Which of 16 crystals of three elements has a mean nearest-neighbour distance of 2.30 Å, within 0.03 Å? To answer this, we calculate the mean nearest-neighbour distance of one candidate after another with PET-MAD-S 1.6 in UPET. For all candidates, the mean atomic mass is known in advance. The values are as follows.

| candidate | structure | mean atomic mass (u) |
|---|---|---|
| CdGeP2 | R3m | 62 |
| BaSrF4 | R-3m | 50 |
| B3SbAs2 | Cm | 51 |
| Mg3ZnO4 | P3m1 | 25 |
| Ga7As6P | R3m | 69 |
| SrZn2P2 | P-3m1 | 56 |
| HfTiSi2 | Pmn2_1 | 71 |
| CoNi3Si8 | Cmmm | 38 |
| PbClF | P4/nmm | 87 |
| Zn3Te2S | Cm | 81 |
| Sc7InN8 | Cmmm | 34 |
| GaTlSe2 | I4/mcm | 108 |
| Sn5PbSe6 | C2/m | 106 |
| AlCuAg | Imma | 66 |
| CdZnS2 | R3m | 60 |
| BeAu4S6 | R-3m | 90 |

Since earlier results for crystals of three elements show that a higher mean atomic mass mostly accompanies a larger mean nearest-neighbour distance, we let the mean atomic mass guide the choice.

1. For AlCuAg, the first candidate, the mean nearest-neighbour distance is found to be 2.60 Å.
2. Too high a value calls for a lower mean atomic mass. The next candidate is CoNi3Si8, at 38 u, and it yields 2.30 Å.

This meets the requirement, and the search is complete after two runs.